I looked for the shear strain between [010] and [001] at which the band gap of BaSrTi2O6 (Amm2) reaches 2.074 eV, within 0.010 eV, by calculating it with PBE in Quantum ESPRESSO. Only 0, +1.2, +2.4 and +3.6 % can be used as settings.

At 0 %, the first calculation yields 2.194 eV. First run: an extreme setting, and the value is too high. There is nothing further out in that direction, so the search moves the other way. +2.4 % gives 2.074 eV. This meets the target: at +2.4 %, the value is 2.074 eV.